Tuning the volume per atom of Nb (bcc) by changing the share of Nb replaced by Ta

The task was to find the share of Nb replaced by Ta that brought the volume per atom of Nb (bcc) to 18.17 Å³, within 0.01 Å³. Each run was a PBE calculation done in VASP. We could only run calculations at 0, 25, 50, 75 and 100 %, so we limited the search to these settings.

The first run, at 25 %, gave 18.13 Å³.
We were below the target and did not yet know the direction, so we tested 75 %. The result was 18.23 Å³.
A straight line through the last two runs reached the target at about 45 %. The nearest setting available was 50 %, which gave 18.19 Å³.
No available setting gave a value within the tolerance. The target of 18.17 Å³ was between the results for 25 % and 50 %, and since these two were neighbours, there was nothing left to test between them. We recorded 50 % as the closest, with 18.19 Å³, and noted that a straight line between the two results crossed the target at about 42 %.